# Searching among crystals that contain tellurium for a chosen mean nearest-neighbour distance

Calculations with rev-vdW-DF2 in Quantum ESPRESSO 7.5, made one candidate at a time, are used to find which of 13 crystals that contain tellurium reaches a mean nearest-neighbour distance of 2.6370 Å, within 0.0200 Å. The candidates and their known values of mean atomic mass are these:

<table>
<tr><th>candidate</th><th>mean atomic mass (u)</th></tr>
<tr><td>InGeSb3Te7 (P3m1)</td><td>120.49</td></tr>
<tr><td>Cd4TeSeS2 (P4mm)</td><td>90.04</td></tr>
<tr><td>ScInGe2Te5 (P3m1)</td><td>104.78</td></tr>
<tr><td>TaNbW2Te8 (P-6m2)</td><td>138.53</td></tr>
<tr><td>W3MoTe2Se6 (P-6m2)</td><td>114.71</td></tr>
<tr><td>Al2TeSe (P-6m2)</td><td>65.13</td></tr>
<tr><td>Mo4Te3Se3SO (Pm)</td><td>87.63</td></tr>
<tr><td>BePbTeS (R3m)</td><td>93.97</td></tr>
<tr><td>Mo2Te3S (P-3m1)</td><td>101.13</td></tr>
<tr><td>Bi3SbTe6 (Cm)</td><td>151.43</td></tr>
<tr><td>Mo2Te3Se (Imm2)</td><td>108.95</td></tr>
<tr><td>Zr2W2Te5Se3 (P3m1)</td><td>118.75</td></tr>
<tr><td>Re4Te5SeS2 (P3m1)</td><td>127.16</td></tr>
</table>

The choice is guided by what earlier results show for crystals that contain tellurium: those with a higher mean atomic mass mostly also have a larger mean nearest-neighbour distance.

The search opens with InGeSb3Te7, and the result is 3.0072 Å.

The last result is too high. Going to a lower mean atomic mass means Mo4Te3Se3SO, with 87.63 u, and its result is 2.4665 Å.

From the last two results, the linear estimate is a mean atomic mass of about 97.99 u. Mo2Te3S comes nearest among those not yet tried, with 101.13 u, and gives 2.6387 Å.

This crystal is the one the search set out to find.